**Bi2TeSe2 (R-3m): minimum direct gap controlled by strain along [0001] under uniaxial stress**

The minimum direct gap of Bi2TeSe2 (R-3m) is to be brought to 0.902 eV, within 0.010 eV, by varying the strain along [0001] under uniaxial stress. Each run is an LDA calculation in SIESTA. Structures had been relaxed with HSE06+D3 before these calculations. The accessible settings are limited to 0, +1.2, +2.4 and +3.6 %.

First run: 0 %, giving 0.755 eV. An extreme setting was tried first, and its value is too low. The search therefore moves to the remaining side, starting with +1.2 %, which yields 0.831 eV. Drawing a straight line through the last two results puts the target near +2.3 %. The run at +2.4 %, the nearest setting, gives 0.906 eV. This matches the target of 0.902 eV within the tolerance, so the search ends after three runs.